For Si3Ge6SnPb2 (P31m), the question was which biaxial strain in the (0001) plane would bring the volume per atom to 25.010 Å³, within 0.040 Å³. Runs with MS2 in VASP were made to settle it. The available settings were -2.4, -1.6, -0.8 and 0 %, and no calculations were made between or beyond them.

A first run was made at 0 %. It gave 25.673 Å³.
Given a value that was too high, and given that stretching a crystal usually gives it more volume, the search moved to −0.8 %. The calculation returned 25.344 Å³.
A straight line through the last two runs reached the target at about −1.61 %. The nearest available setting was −1.6 %, which gave 25.025 Å³.
The result was close enough to 25.010 Å³, within the tolerance, and the search stopped here.